What share of Cd replaced by Mg gives CdS (zinc blende) a mean nearest-neighbour distance of 2.467 Å, within 0.003 Å? PBEsol+D3(BJ) calculations in SIESTA provide the answer. The choice is limited to 0, 25, 50, 75 and 100 %, since runs are possible only there.

The first run, at 50 %, gives 2.459 Å. The value is too low. With one run the direction is unknown, so a second is made at 100 %, giving 2.445 Å. A linear estimate from the last two runs puts the target near 21 %. The closest available setting is 25 %, which gives 2.467 Å. That lies close enough to the target of 2.467 Å, and the search stops here.